Finding the biaxial strain in the (010) plane that gives Ta3Mn3Sb2 (Pmm2) a target in-plane stress

At what biaxial strain in the (010) plane does the in-plane stress of Ta3Mn3Sb2 (Pmm2) reach -6.9 GPa, to within 0.7 GPa? This is answered with a series of PET-OMat-S calculations in UPET 0.3.1. Only the settings -2.4, -1.2, +1.2 and +2.4 % are available for runs in this workflow.

The first run, at -1.2 %, gives -3.1 GPa.

At this point the result is too high. It is known that more stretching needs more tensile stress, so the search moves to -2.4 %, obtaining -6.9 GPa.

This lies within the tolerance, so the search ends.